At which biaxial strain in the (001) plane does the volume per atom of Ta4NbN5 (Amm2) reach 10.489 Å³, to within 0.020 Å³? Calculations with PBEsol in SIESTA answer this. No setting other than -3, -2, -1 and 0 % can be run.

The first run, at 0 %, gives 10.640 Å³. So far the result is too high. It is known that stretching a crystal usually gives it more volume. The search therefore moves to -1 %, which gives 10.488 Å³. That is within the tolerance, so the search ends here.